# The biaxial strain in the (001) plane that gives LaSF (P4/nmm) a chosen band gap

At which biaxial strain in the (001) plane does the band gap of LaSF (P4/nmm) reach 1.240 eV? A deviation of 0.020 eV is allowed. The runs use PBEsol in VASP. The settings at which a calculation may be performed are restricted to -1.5, 0, +1.5 and +3 %.

A first calculation at 0 % gives 1.280 eV.

The value is too high. With one run, the direction is open. A second run at +1.5 % yields 1.366 eV.

The result got worse. The search turns around to -1.5 %. The value there is 1.203 eV.

No setting meets the target of 1.240 eV. The target lies between the results for -1.5 % and 0 %. These two settings are neighbours. Neither result is within the tolerance. The closest is -1.5 %, at 1.203 eV. A straight line between the two results reaches 1.240 eV at about -0.8 %.